Among 13 crystals of space group R3 that contain carbon, we looked for a crystal with a mean nearest-neighbour distance of 2.20 Å, within 0.03 Å. Each candidate was calculated separately with PBEsol in VASP 6.6.1.

The table below gives the mean atomic mass of every candidate, which was known beforehand.

| candidate | mean atomic mass (u) |
|---|---|
| Fe3RuC4 | 40 |
| TaWMoC3 | 83 |
| Si7C | 26 |
| Zr3Hf3C2N2 | 86 |
| LiMgAgC2O6 | 24 |
| Si6GeC5 | 25 |
| CaMgSiCO6 | 20 |
| Ru4SiC3 | 59 |
| Si3C | 24 |
| Ru4Ge3C | 79 |
| GePb6C5 | 115 |
| Ge7C5 | 47 |
| Si5SnC6 | 28 |

For crystals of space group R3 that contain carbon, earlier results had shown that the mean atomic mass and the mean nearest-neighbour distance mostly rose together, with a higher mean atomic mass giving a larger mean nearest-neighbour distance. We relied on this when choosing.

Si5SnC6 was taken first, and its mean nearest-neighbour distance came out at 1.91 Å.

The value fell short of the target, so the search turned to a crystal with a higher mean atomic mass, Ru4SiC3 at 59 u. The result was 2.03 Å.

With the result too low, we chose Ru4Ge3C, whose mean atomic mass of 79 u was higher. Its calculation gave 2.18 Å.

With this result close enough to 2.20 Å, the search among the crystals was complete.